## A target linear thermal expansion coefficient at 300 K for TiO2 (I4_1/amd) and the pressure that yields it

At which pressure does the linear thermal expansion coefficient at 300 K of TiO2 (I4_1/amd) reach 4.04 ×10⁻⁶/K, within 0.07 ×10⁻⁶/K? We answer this with calculations using PBEsol in VASP. Only a fixed set of settings is available. These are 0, 2.5, 5 and 7.5 GPa.

A first run at 0 GPa gives 5.07 ×10⁻⁶/K. The first run sits at one end of the available settings. Its value is too high. Settings on one side remain to be tried. Next comes 2.5 GPa, with a result of 4.44 ×10⁻⁶/K. Draw a straight line through the last two results. It meets the target near 4.1 GPa. The closest setting we can use is 5 GPa, which gives 4.03 ×10⁻⁶/K. The result agrees with 4.04 ×10⁻⁶/K within the tolerance. The search ends after three runs.